**Controlling the change in volume per atom of Ba (bcc) with the pressure**

The question here is at which pressure the change in volume per atom of Ba (bcc) comes to −23.7 %, to within 1.0 %. Calculations with PET-OMAD-S in UPET are used to find it. For this question, results are available only for 1.5, 3, 4.5 and 6 GPa.

We begin at 4.5 GPa, which gives −30.1 %. Since the result is too low and one run does not show which way to move, a second run follows at 6 GPa. It yields −34.7 %. By a linear estimate through the last two runs, the target lies near 2.4 GPa. The run at 3 GPa, the nearest available setting, gives −23.3 %. That lies close enough to the target of −23.7 %, and the search is complete after three runs.